We look for the thickness of a film with (110) faces that brings the work function of HfRu (CsCl type) to 4.487 eV within 0.006 eV, calculating with PBEsol in VASP. Calculations are available only at the following settings: 6.8, 9.1, 11.4 and 13.6 Å.

At 11.4 Å, the starting point, the calculation gives 4.442 eV. The value lies below the target, and a single point does not tell the direction, so we try 9.1 Å next and obtain 4.486 eV. The deviation from the target is now within the tolerance. The search therefore ends after two runs.